**Finding the thickness of a hydrogen-capped film with (110) faces that gives C (diamond) a chosen minimum direct gap**

Using rSCAN in VASP, we look for the thickness of a hydrogen-capped film with (110) faces at which C (diamond) has a minimum direct gap of 2.74 eV, give or take 0.02 eV. The relaxation of the structures was carried out with PBE, before the calculations reported here. The workflow can run calculations only at 5.1, 8.8, 12.6 and 16.4 Å.

At 16.4 Å, the first calculation gives 2.37 eV. With the first result too low and the first setting already at the edge of the range, there is only one direction left to search. Running 8.8 Å next gives 2.50 eV.

That step helped but did not reach the target. A run further on, at 5.1 Å, gives 2.75 eV. Since this is close enough to 2.74 eV, within the tolerance, no further runs are needed. The search took three runs in total.